At which pressure does the change in volume per atom of Cu3Au (Cu3Au type) reach -7.038 %, within 0.300 %? We answer this with PBEsol calculations in GPAW 26.7.0. We can only run the calculation at the following settings: 5, 10, 15 and 20 GPa.

At 20 GPa, the starting point, the result is -8.889 %.

With the first run at one end of the range giving too low a value, the search can only continue toward the other end. The next step is 10 GPa, which yields -5.062 %.

The linear estimate from the two latest results is about 15.2 GPa. The closest setting to that is 15 GPa, which gives -7.093 %.

That is within the tolerance, and the search ends here.